# Searching crystals of space group P3m1 for a chosen elastic constant C44

Which of these 9 crystals of space group P3m1 reaches an elastic constant C44 of 32.2 GPa? A miss of up to 1.0 GPa is allowed. We compute the elastic constant C44 of one candidate after another, using PBE in VASP 6.6.1. Below is the mean nearest-neighbour distance for each candidate. These values come from earlier calculations.

```json
[
  {"candidate": "Al2GaAs2N", "mean nearest-neighbour distance (Å)": 2.20},
  {"candidate": "Zn3CdSe2S2", "mean nearest-neighbour distance (Å)": 2.44},
  {"candidate": "HgSiSbN", "mean nearest-neighbour distance (Å)": 2.11},
  {"candidate": "Ga3As2P", "mean nearest-neighbour distance (Å)": 2.43},
  {"candidate": "MgCd3Te4", "mean nearest-neighbour distance (Å)": 2.85},
  {"candidate": "Cd2AsI", "mean nearest-neighbour distance (Å)": 2.71},
  {"candidate": "Cd3TeSeS", "mean nearest-neighbour distance (Å)": 2.66},
  {"candidate": "CuAgBr2", "mean nearest-neighbour distance (Å)": 2.53},
  {"candidate": "Al2SbP", "mean nearest-neighbour distance (Å)": 2.47}
]
```

Earlier results for crystals of space group P3m1 show a pattern. Those with a larger mean nearest-neighbour distance mostly have a lower elastic constant C44. This guides our choice. Ga3As2P comes first. Its elastic constant C44 is 39.0 GPa. That is too high. So we pick a crystal with a larger mean nearest-neighbour distance: CuAgBr2, whose mean nearest-neighbour distance is 2.53 Å. It gives 5.3 GPa. Drawing a straight line through the last two results suggests a mean nearest-neighbour distance of about 2.45 Å. Next is Zn3CdSe2S2, which comes nearest with 2.44 Å. It returns 20.6 GPa. No match, then. The mean nearest-neighbour distance of the wanted crystal ought to lie between 2.43 Å and 2.44 Å. That follows from the results and from the rule that guided the search. Yet none of the remaining candidates has a mean nearest-neighbour distance in that range. The best result was for Ga3As2P: 39.0 GPa.